# Dependence of the lattice parameter c of MgMoN2 (P6_3/mmc) on pressure, with a search for a set value

This section determines the pressure at which the lattice parameter c of MgMoN2 (P6_3/mmc) reaches 10.335 Å, within 0.010 Å. The answer is obtained from PBEsol calculations in VASP 6.6.1. The available runs are restricted to the settings 0, 4, 8, 12 and 16 GPa.

A first calculation at 0 GPa gives 10.506 Å. It is known that pressure usually shortens the lattice parameters. With the present value too high, the appropriate next setting is 4 GPa, and it gives 10.447 Å. A straight line through the last two runs reaches the target at about 11.6 GPa. The nearest available setting is 12 GPa, which gives 10.340 Å. With this result the target of 10.335 Å is met within the tolerance, and the search ends.